Target: a density of 9.833 g/cm³ (tolerance 0.040 g/cm³) for WSe2 (P6_3/mmc), adjusted through the pressure. Method: rev-vdW-DF2, Quantum ESPRESSO. Within this data set, the setting takes the values 0, 2, 4 and 6 GPa only.

The first run, at 0 GPa, gives 9.171 g/cm³.

The result is too low. The side of the next step is fixed by the fact that pressure raises the density, and the run at 2 GPa gave 9.550 g/cm³.

Drawing a straight line through the last two points places the target at about 3.5 GPa. The run at 4 GPa, the nearest available setting, gives 9.833 g/cm³.

This meets the target within the tolerance, so the search terminates.